We look among 11 crystals of four elements for one whose elastic constant C33 is 226.9 GPa, to within 10.0 GPa. Each candidate is calculated separately with PET-OMat-S in UPET.

The table lists the mean nearest-neighbour distance of every candidate, taken from earlier calculations.

| candidate | mean nearest-neighbour distance (Å) |
|---|---|
| Ti2AlFeO6 (R-3) | 1.95 |
| Li4InAgSn2 (R-3m) | 2.83 |
| Ni2Pt2Si3Ge (P4mm) | 2.35 |
| HfNbWC3 (P3m1) | 2.23 |
| Zn4CdSe3S2 (R3m) | 2.43 |
| MnFe5CoNi (P4/mmm) | 2.45 |
| MgCd5SeS5 (P31m) | 2.54 |
| VPbAsN (P3m1) | 2.26 |
| AlGa6P4N3 (R3m) | 2.12 |
| MgBeCd2S4 (P3m1) | 2.37 |
| TaSi5SnC5 (P3) | 1.99 |

Earlier results for crystals of four elements show that those with a larger mean nearest-neighbour distance mostly have a lower elastic constant C33. That guides the choice here.

1. We start with Li4InAgSn2, which gives 83.1 GPa.
2. Too low, so we go to a smaller mean nearest-neighbour distance: MnFe5CoNi (2.45 Å), which gives 206.6 GPa.
3. A linear estimate puts the required mean nearest-neighbour distance at about 2.39 Å. Among the remaining crystals MgBeCd2S4, at 2.37 Å, is nearest. Its result is 116.0 GPa.
4. The rule of thumb fails for MgBeCd2S4: its result moves away from the target. The mean nearest-neighbour distance is not the whole story, and we keep going. Since that is too low, we pick a crystal with a smaller mean nearest-neighbour distance, namely AlGa6P4N3 at 2.12 Å. It gives 222.3 GPa.

So this is the crystal we were looking for.